Lu2Ge2O5 (P-3m1): finding the pressure that gives a chosen volume per atom

Goal: find the pressure at which Lu2Ge2O5 (P-3m1) has a volume per atom of 13.599 Å³ (±0.200 Å³). All runs used SevenNet-0 in SevenNet 0.13.0. Runs are only available at 0, 3, 6, 9 and 12 GPa.

At 6 GPa the result is 13.152 Å³. Pressure lowers the volume per atom. With the current value too low, that points to 3 GPa, and the run there gives 13.606 Å³. So the answer is 3 GPa, giving 13.606 Å³ for a target of 13.599 Å³, found in two runs.